# Locating a wanted band gap among crystals that contain selenium

I ask which of 9 crystals that contain selenium has a band gap of 0.659 eV, within 0.030 eV, and calculate the band gap for one candidate at a time with PBE+D3(BJ) in SIESTA 5.4.2. The structures used here had been relaxed beforehand with r2SCAN+D3(BJ), not with the method of the calculations themselves.

For every candidate I already have the mean atomic mass, as the following table shows.

| candidate | structure | mean atomic mass (u) |
|---|---|---|
| Sn2SeS3 | C2/m | 69 |
| Al3Ga5Se8 | P3m1 | 66 |
| Al8Se5S3 | Cm | 44 |
| Ga2In2Se3S | P3m1 | 80 |
| In4Se3S | Cm | 91 |
| Sb2Te2Se | R3m | 116 |
| AgBiP2Se6 | R-3 | 85 |
| In8Se5S3 | Cm | 88 |
| Ga8Se5S3 | Cm | 66 |

Among crystals that contain selenium, a higher mean atomic mass has mostly gone with a smaller band gap in earlier results. I let this guide which candidate to try.

I start with In4Se3S and obtain 0.558 eV.

Too low. I therefore pick AgBiP2Se6, whose mean atomic mass is lower at 85 u, and obtain 1.389 eV.

The linear estimate through the last two points is a mean atomic mass of 90 u. The nearest candidate still open is In8Se5S3, with 88 u. The result is 0.642 eV.

This is the crystal I was looking for.